# Looking through crystals of space group F-43m that contain iridium for the target lattice parameter a

This search covers 15 crystals of space group F-43m that contain iridium. The aim is a lattice parameter a of 5.943 Å, within 0.060 Å, calculated with PBEsol in VASP 6.6.1, one crystal after another.

Known beforehand for all candidates, the mean atomic mass is:

```
candidate,mean atomic mass (u)
Li2GaIr,69.0
GdMgIr4,158.4
NiCuIrRu,103.9
TiAlIrW,112.7
ScZrIr4,150.8
SmScIr4,160.7
TiIr4Mo,152.1
Li2CdIr,79.6
BaTiGaIr,111.8
TiAlIrRu,92.0
TiCu4Ir,82.4
ScHfIr4,165.4
TaIrWMo,163.2
TiCu2Ir,91.8
TiTaIr4,166.3
```

Earlier results for crystals of space group F-43m that contain iridium show that those with a higher mean atomic mass mostly have a larger lattice parameter a. This guides the choice of candidates.

GdMgIr4 goes first, with a lattice parameter a of 7.418 Å. Above target, so a lower mean atomic mass is next: Li2GaIr (69.0 u) gives 5.917 Å. That settles it. This crystal is the one sought, found after two runs.